We ask at which biaxial strain in the (001) plane the band gap of Ge2SiN4 (I-42d) reaches 4.336 eV, within 0.010 eV. We answer this with HSE06@PBE calculations in GPAW. The crystal structures were relaxed beforehand with PBEsol. Calculations are available only at -1.5, -1, -0.5 and 0 %.

We begin with 0 %, which gives 4.117 eV. Starting from the end of the range gives a value that falls short of the target. All remaining settings lie on one side. The next choice is -1 %, giving 4.266 eV.

A linear estimate from the last two runs points to about -1.47 %. We run the closest available setting, -1.5 %. This yields 4.334 eV. The search is complete after three runs, as this result lies within the tolerance.